A target band gap among crystals that contain boron

Here we search among 10 crystals that contain boron for one with a band gap of 3.5 eV, within 0.2 eV. Each candidate is calculated in turn with PBE+D3(BJ) in the unnamed code. From earlier calculations, the volume per atom of each candidate is already known, and the table below lists these values.

```
candidate    structure  volume per atom (Å³)
BN                Imm2                     9
PtB2            P6_3mc                    10
ZrB2            P6/mmm                    10
BN                R-3m                     9
BH8C2N             P-1                     8
BN                Fmm2                     9
BP         zinc blende                    11
B2O              P-3m1                     9
BN               P-3m1                     9
BH12C3N            R3m                     8
```

Among crystals that contain boron, a larger volume per atom has mostly gone together with a smaller band gap in earlier results. This helps us decide which candidate to try. Our first choice is PtB2. Its band gap is 0.0 eV. To bring the result up, we choose BN (Imm2), whose volume per atom is smaller at 9 Å³. The calculation gives 3.5 eV. This is the crystal we were looking for, and the search ends here.